Among 10 crystals that contain gallium, the aim is to find one with a minimum direct gap of 1.24 eV, within 0.04 eV. The minimum direct gap is calculated with MS2 in GPAW 26.7.0, one candidate at a time. The crystal structures were relaxed beforehand with PBE+D3(BJ). The following table gives the known mean atomic mass of each candidate.

| candidate | structure | mean atomic mass (u) |
|---|---|---|
| Ga2TeSe | P-3m1 | 86.5 |
| GaSBr | Pmmn | 60.6 |
| GaSe | R3m | 74.3 |
| Al2GaB3N6 | Amm2 | 20.0 |
| GaSe | P-6m2 | 74.3 |
| Ga4Te3S | P3m1 | 86.7 |
| GaInSeS | P3m1 | 73.9 |
| GaSe | P6_3mc | 74.3 |
| GaTe | P6_3/mmc | 98.7 |
| GaTe | P6_3mc | 98.7 |

Among crystals that contain gallium, a higher mean atomic mass mostly goes with a smaller value of the minimum direct gap, according to earlier results. The search uses this relation.

1. For the first candidate, Al2GaB3N6, the minimum direct gap is 2.62 eV.
2. The target lies below this value. The next crystal should have a higher mean atomic mass, and GaSe (R3m), at 74.3 u, is chosen. Its result is 1.25 eV.

This crystal is therefore the one sought, and the search ends.